Screening crystals that contain cadmium by formation energy

Which of 10 crystals that contain cadmium has a formation energy of −0.7071 eV/atom, within 0.0800 eV/atom? We calculate the formation energy for one candidate at a time, using SevenNet-0+D3(BJ) in SevenNet.

The mean atomic mass of each candidate is already known. It is listed below.

```json
[
  {"candidate": "CdTiO3 (R3c)", "mean atomic mass (u)": 42},
  {"candidate": "CdTe (wurtzite)", "mean atomic mass (u)": 120},
  {"candidate": "Cd2HgF6 (C2/c)", "mean atomic mass (u)": 60},
  {"candidate": "Mg3Zn4CdO8 (Pm)", "mean atomic mass (u)": 36},
  {"candidate": "ZrTa2CdO8 (Cm)", "mean atomic mass (u)": 58},
  {"candidate": "Cd4TeSeS2 (P3m1)", "mean atomic mass (u)": 90},
  {"candidate": "Cd2PCl (P3m1)", "mean atomic mass (u)": 73},
  {"candidate": "CdSnO2 (I4mm)", "mean atomic mass (u)": 66},
  {"candidate": "ZnCd2Se3 (Imm2)", "mean atomic mass (u)": 88},
  {"candidate": "CaZnCdTe3 (P3m1)", "mean atomic mass (u)": 100}
]
```

The choice was guided by earlier results for crystals that contain cadmium. In that group, those with a higher mean atomic mass mostly have a higher formation energy.

The search begins with Cd2HgF6. Its formation energy is −1.9218 eV/atom.

The value is too low, so the next crystal needs a higher mean atomic mass. We try CaZnCdTe3 (100 u) and get −0.6569 eV/atom.

It meets the target within the tolerance. The search needed two runs to find this crystal.